Calculations with r2SCAN+D4 in VASP 6.6.1 are used to find which of 12 crystals that contain magnesium has a band gap of 4.18 eV to within 0.30 eV, treating one candidate at a time. Prior to these calculations, the structures had been relaxed with r2SCAN.

The following table lists the candidates with their previously known mean atomic mass.

| candidate | mean atomic mass (u) |
|---|---|
| Mg2Cd3O5 (Imm2) | 47 |
| MgZnS2 (R3m) | 38 |
| MgHg7Se2S6 (P3m1) | 111 |
| Mg3Zn2CdSe6 (P3m1) | 66 |
| MgCu2SiSe3S (Cm) | 56 |
| MgZnCd2Se4 (Amm2) | 79 |
| MgZn4O5 (I-4m2) | 37 |
| CaMgF4 (P4/mmm) | 23 |
| CaMg3F8 (Pm-3m) | 22 |
| MgO (rock salt) | 20 |
| MgCd6Hg5Te6S6 (P31m) | 111 |
| MgH2 (rutile) | 9 |

The choice of the next candidate is guided by earlier results for crystals that contain magnesium, in which a higher mean atomic mass is mostly accompanied by a smaller band gap. The first crystal taken up is MgZnCd2Se4, and its band gap is found to be 1.56 eV. Because the result lies below the target, the choice falls on a crystal with a lower mean atomic mass, namely Mg2Cd3O5 (47 u). The calculated value is 1.09 eV. The result for Mg2Cd3O5 departs from the expected trend and lies further from the target. This indicates that the mean atomic mass alone does not govern the outcome. The search proceeds nonetheless. Since the value falls short of the target, the next candidate should have a lower mean atomic mass. The calculation for MgH2, whose mean atomic mass is 9 u, gives 4.36 eV. This satisfies the tolerance, so the crystal is the one sought. The search required three runs in total.